For SrTiO3 (cubic perovskite), the biaxial strain in the (001) plane is varied until the calculated minimum direct gap equals 2.443 eV within 0.010 eV. All runs use r2SCAN+D3(BJ) in the unnamed plane-wave code. Only the following settings can be evaluated: 0, +1.5, +3 and +4.5 %.

An initial run is made at +1.5 % and gives 2.572 eV. The value is too high, and one run alone does not indicate the direction of change. A second run at 0 % gives 2.643 eV.

Drawing a straight line through the two most recent results gives an estimate of about +4.2 %. At +4.5 %, the nearest setting available, the value is 2.438 eV. This satisfies the tolerance, and the search is concluded.